I want to find which of 9 crystals of space group P-4m2 that contain antimony has a maximum zone-centre phonon frequency without LO shift of 185.2 cm⁻¹, within 10.0 cm⁻¹. I calculate the maximum zone-centre phonon frequency without LO shift for one candidate at a time with PBE in VASP 6.6.1. Earlier calculations give the following volumes per atom for the candidates:

```
candidate,volume per atom (Å³)
AlGaIn2Sb4,33.228
AlBSb2,24.063
ZnSnSb2,32.698
InBSb2,26.498
Al2GaInSb4,31.629
Sb2AsP,29.582
Sb2AsN,24.966
GaBSb2,23.766
Al2GaBiSb4,33.463
```

Earlier results for crystals of space group P-4m2 that contain antimony show that those with a larger volume per atom mostly have a lower maximum zone-centre phonon frequency without LO shift. I use this to choose the next candidate.

1. Starting with Sb2AsP, I get a maximum zone-centre phonon frequency without LO shift of 232.4 cm⁻¹.
2. Above target. Next candidate: ZnSnSb2, volume per atom 32.698 Å³, which is larger. It gives 186.7 cm⁻¹.

Good enough: this crystal meets the target, and it took two runs.